Among 12 sheets that contain sulfur, a crystal with an electron affinity of 4.459 eV (tolerance 0.060 eV) was sought. Each candidate was calculated in turn with vdW-DF-cx in SIESTA 5.4.2. The crystal structures had been relaxed with PBE+D3(BJ) beforehand. The band gap of each candidate was already known from earlier calculations and is listed below.

```
candidate                form  band gap (eV)
MoSeS                2 layers            0.9
WS2              single layer            2.0
WMoS4                2 layers            1.2
ZrHf3S8          single layer            1.1
Ti2Sn3S10        single layer            0.9
W2MoS6           single layer            1.9
In2SeS               2 layers            1.2
SnS2                 3 layers            1.4
HfS2             single layer            1.1
InS        parallel, S over S            1.6
Ga3SeS2              2 layers            1.9
ZrHfS4               3 layers            0.9
```

Earlier results for sheets that contain sulfur showed that those with a larger band gap mostly had a smaller electron affinity. This trend was used to choose the next candidate.

The search started with Ti2Sn3S10, which gave 5.585 eV. With the result too high, the search moved to a larger band gap: InS (1.6 eV), which gave 4.494 eV. This crystal satisfied the criterion, and the search was closed.